The pressure at which the lattice parameter c of ZrO2 (P2_1/c) reaches 5.098 Å, within 0.009 Å, was sought by calculations at the rigid-ion Morse level with LAMMPS. For this search, computations are limited to the settings 0, 3, 6 and 12 GPa.

The search was started at 0 GPa. The result was 5.280 Å. So far the result is too high. It is known that pressure usually shortens the lattice parameters. Accordingly, 3 GPa is chosen as the next setting, and 5.222 Å is obtained. A linear estimate from the two most recent runs gives about 9.4 GPa. Since 12 GPa is the nearest available setting, it was used. The result was 5.102 Å. The tolerance is met, and the search is concluded with three runs in total.